A crystal with a formation energy of -3.2949 eV/atom, within 0.0400 eV/atom, is sought among 9 crystals that contain titanium. One candidate at a time is calculated with PBE in Quantum ESPRESSO.

We list the mean nearest-neighbour distance of the candidates in the table below. The values are taken from earlier calculations.

| candidate | mean nearest-neighbour distance (Å) |
|---|---|
| Ti3NbAl2C2 (P3m1) | 2.3121 |
| HfTiO4 (I4_1/a) | 1.9050 |
| TiVC2 (R-3m) | 2.1062 |
| Zr2HfTiS8 (C222) | 2.4773 |
| TiPt2IrSi4 (Pm) | 2.4581 |
| HfTi2CN2 (P-3m1) | 2.1782 |
| TiVSi3Ge (C2) | 2.5271 |
| Zr2HfTiSi4 (Pm) | 2.5736 |
| TiTaRu4 (F-43m) | 2.6831 |

Among crystals that contain titanium, a larger mean nearest-neighbour distance mostly goes with a higher formation energy. This is known from earlier results. We use it to choose the next candidate. For TiVSi3Ge, the first candidate, the formation energy is -0.4251 eV/atom. The result is above the target. A smaller mean nearest-neighbour distance is chosen next: HfTiO4, with 1.9050 Å, which gives -3.2730 eV/atom. The crystal therefore meets the target. No further candidates were examined.